## A search for density among crystals of space group P6_3/mmc

Among 11 crystals of space group P6_3/mmc, which one reaches a density of 3.7 g/cm³, within 0.3 g/cm³? Calculations with PBEsol+D4 in VASP go through them one at a time. Here is the mean atomic mass of every candidate, which is known beforehand.

```
candidate  mean atomic mass (u)
Ge                        72.63
C                         12.01
Hf2S                     129.68
MoS2                      53.36
Tc                        97.00
MoSe2                     84.63
Ag                       107.87
Ni2Si                     48.49
MoTe2                    117.05
In2Sb                    117.13
BN                        12.41
```

Previous results for crystals of space group P6_3/mmc point to a simple pattern. Where the mean atomic mass is higher, the density is mostly higher as well, and the search follows that.

1. First up is MoSe2, which gives 7.3 g/cm³.
2. Too high, so the next pick has a lower mean atomic mass. That is MoS2, at 53.36 u, and it comes out at 5.3 g/cm³.
3. That is too high, so a crystal with a lower mean atomic mass is next: Ni2Si, whose mean atomic mass is 48.49 u. It gives 7.7 g/cm³.
4. Contrary to the rule of thumb, Ni2Si moved the result away from the target. Other factors besides mean atomic mass are at work, so the search continues. Since the result is above the target, I picked C, with a lower mean atomic mass of 12.01 u. Its result is 3.6 g/cm³.

This crystal fits the target, and the search ends here.